This search goes through 12 elemental crystals until one reaches a maximum zone-centre phonon frequency without LO shift of 125.3 cm⁻¹ within 20.0 cm⁻¹. Calculations use r2SCAN in VASP 6.6.1, one candidate at a time. For each candidate, the mean nearest-neighbour distance is already known from previous calculations:

| candidate | structure | mean nearest-neighbour distance (Å) |
|---|---|---|
| Cu | R-3m | 2.5269 |
| Nb | P6/mmm | 2.6595 |
| Ti | P6/mmm | 2.7017 |
| Sn | diamond | 2.8428 |
| Si | diamond | 2.3555 |
| In | P6_3/mmc | 3.3313 |
| Ir | hcp | 2.7220 |
| Sb | R-3m | 2.9276 |
| Au | hcp | 2.8868 |
| Si | C2/m | 2.3379 |
| Pd | hcp | 2.7412 |
| Sc | hcp | 3.2303 |

Among elemental crystals, a larger mean nearest-neighbour distance has mostly gone with a lower maximum zone-centre phonon frequency without LO shift in earlier results. The search uses this to pick candidates.

The first candidate is Sn, with a maximum zone-centre phonon frequency without LO shift of 191.5 cm⁻¹. Since the value is too high, we choose Sb, whose mean nearest-neighbour distance is larger at 2.9276 Å. The result is 159.5 cm⁻¹. Above the target, so the search turns to a larger mean nearest-neighbour distance. Sc, at 3.2303 Å, yields 236.2 cm⁻¹. This runs against the rule of thumb. The result for Sc lies further from the target, so the mean nearest-neighbour distance does not tell the whole story. Since the value is too high, we choose In, whose mean nearest-neighbour distance is larger at 3.3313 Å. The result is 112.1 cm⁻¹. This is the crystal the search was looking for.